**Control of the minimum direct gap of In2CdO4 (spinel) by biaxial strain in the (001) plane**

We searched for the biaxial strain in the (001) plane at which the minimum direct gap of In2CdO4 (spinel) equals 1.03 eV to within 0.01 eV. All runs used revPBE as implemented in SIESTA 5.4.2. The calculations used structures that had previously been relaxed with PBE. The calculations are limited to 0, +0.8, +1.6 and +2.4 %.

The first run, at 0 %, gave 1.07 eV.

Starting at the limit of the range, the first run gave too high a value. The remaining settings all lie on one side of it. Of these, +0.8 % comes next. Its run gives 1.03 eV. This meets the tolerance. In total, the search required two runs.